### The strain along [001] under uniaxial stress that gives Si4GeC (Imm2) a chosen volume per atom

The aim is to find the strain along [001] under uniaxial stress at which the volume per atom of Si4GeC (Imm2) reaches 17.21 Å³, within 0.01 Å³. Calculations with PET-OMat-S in UPET answer this. Runs were possible only at the settings -1, 0, +1 and +2 %.

A first calculation at +1 % returns 17.35 Å³. The result so far is too high. It is known that stretching a crystal usually gives it more volume. The next run therefore uses 0 %. It gives 17.29 Å³. By a linear estimate, the target lies at roughly -1.3 %. The run is made at -1 %, the nearest available setting. It returns 17.21 Å³. The result is within the tolerance. No further runs are needed.